## Finding the pressure that gives HfPdWSi (Pmmm) a target volume per atom

This search asks at which pressure the volume per atom of HfPdWSi (Pmmm) reaches 15.710 Å³, within 0.040 Å³. PBE calculations in VASP 6.6.1 answer it. Runs exist only at the following settings: 0, 2.5, 5 and 10 GPa.

A first run at 10 GPa returns 15.336 Å³. The value so far is too low. Since pressure lowers the volume per atom, the search moves to 2.5 GPa, which gives 15.887 Å³.

A straight line through the two latest runs hits the target at roughly 4.9 GPa. At 5 GPa, the nearest available setting, the result is 15.692 Å³. The target, 15.710 Å³, is reached within the tolerance, and the search stops.